**Band gap of MgCdC2S6 (R-3) as a function of biaxial strain in the (0001) plane**

At which biaxial strain in the (0001) plane does MgCdC2S6 (R-3) reach a band gap of 1.751 eV, within 0.006 eV? This is determined by calculations with HSE06@PBE in GPAW. All structures had been relaxed beforehand using r2SCAN. Runs exist for -0.5, 0, +0.5 and +1 % only. Other settings are not covered.

Run 1: 0 %, result 1.793 eV. Above target, direction unknown. Next run at +1 %: 1.865 eV.

From the last two points, a straight line predicts the target at about -0.58 %. Running at -0.5 %, the nearest available value, gives 1.747 eV. That lies within the tolerance, so no further runs are made.